I looked for a crystal among 10 crystals of space group Pm that contain nitrogen whose maximum zone-centre phonon frequency without LO shift is 901 cm⁻¹, allowing 20 cm⁻¹ either way, using PET-OMat-S in UPET on one candidate at a time. Each candidate is listed with its mean atomic mass, known beforehand.

| candidate | mean atomic mass (u) |
|---|---|
| AlIn2PN2 | 52.60 |
| AlIn2AsN2 | 59.93 |
| ScAlB2N4 | 18.70 |
| Al3BP2N2 | 22.71 |
| CrMo3CN3 | 49.23 |
| ScAlGa2N4 | 33.43 |
| AlIn2SbN2 | 67.73 |
| HfSi5N8 | 30.78 |
| Y4Sc2InBN8 | 42.70 |
| Ga3As3N8 | 39.00 |

For crystals of space group Pm that contain nitrogen, earlier results suggest that the maximum zone-centre phonon frequency without LO shift is mostly lower when the mean atomic mass is higher. I pick the next candidate with this in mind.

Starting with AlIn2AsN2, I obtain a maximum zone-centre phonon frequency without LO shift of 602 cm⁻¹. To bring the value up I go to a lower mean atomic mass: Y4Sc2InBN8 at 42.70 u gives 1652 cm⁻¹. The last two results define a straight line that reaches the target at a mean atomic mass of about 55.02 u. Of the candidates not yet calculated, AlIn2PN2 (52.60 u) is closest, and its result is 602 cm⁻¹. Going by a straight line through the last two results, the target lies near a mean atomic mass of 49.78 u. The closest remaining candidate is CrMo3CN3, at 49.23 u, which gives 673 cm⁻¹. I made four runs in total and stop here. The mean atomic mass of the wanted crystal should lie between 42.70 u and 49.23 u, according to the results and the guiding rule, yet no candidate left to try falls between those values. The closest I came was 673 cm⁻¹, for CrMo3CN3.